Search over share of Si replaced by Ge for a chosen lattice parameter c of Si (diamond)

Calculations with PET-MAD-S 1.6 in UPET were used to find at which share of Si replaced by Ge the lattice parameter c of Si (diamond) came to 5.55 Å, within 0.01 Å. Only the settings 0, 25, 50, 75 and 100 % were open to calculation.

Starting at 100 %, the calculation returned 5.69 Å. At the outermost setting, the first run had returned a value above the target. The search continued on the one remaining side with 75 %, which gave 5.61 Å. From the last two runs, a linear estimate placed the target at roughly 56 %. The nearest setting available was 50 %, which gave 5.55 Å. With this value inside the tolerance, the search was complete after three runs.